Among 10 crystals that contain tin, I searched for one whose elastic constant C12 equals 63.0 GPa to within 5.0 GPa, using SevenNet-0 calculations in SevenNet 0.13.0, one candidate at a time.

The mean nearest-neighbour distance of each candidate is known from earlier calculations and is listed below.

| candidate | structure | mean nearest-neighbour distance (Å) |
|---|---|---|
| In2CdSnO6 | P-6m2 | 2.096 |
| HfSi2SnO8 | I-4 | 1.746 |
| Sn2TeSe | R-3m | 3.079 |
| Cu2GeSnO6 | R3 | 1.934 |
| TiSn3Te8 | R-3m | 2.855 |
| Ge3Sn5 | P-43m | 2.728 |
| Li2ZnSnS4 | I-4 | 2.393 |
| GeSnCO | R3m | 2.096 |
| Ba2TaSnO6 | P4/mmm | 2.235 |
| CaTi2SnO6 | Fm-3m | 2.123 |

I picked the next candidate using a trend seen in earlier results for crystals that contain tin, where those with a larger mean nearest-neighbour distance mostly have a lower elastic constant C12. Starting with In2CdSnO6, I obtain 152.8 GPa. Because this is too high, I picked Ge3Sn5 next, with a larger mean nearest-neighbour distance (2.728 Å). The calculation yields 33.6 GPa. Since the result falls short of the target, the next candidate has a smaller mean nearest-neighbour distance. I took Li2ZnSnS4 (2.393 Å) and obtained 25.8 GPa. The result for Li2ZnSnS4 moved away from the target, contrary to the rule of thumb, so the mean nearest-neighbour distance is clearly not the only factor. I continued the search from here. Since the result falls short of the target, the next candidate has a smaller mean nearest-neighbour distance. I took CaTi2SnO6 (2.123 Å) and obtained 110.2 GPa. From a linear estimate based on the last two results, the target corresponds to a mean nearest-neighbour distance near 2.274 Å. The closest remaining candidate is Ba2TaSnO6, with 2.235 Å. Its result is 59.5 GPa. That is within the tolerance of the target, and I stopped the search at this crystal.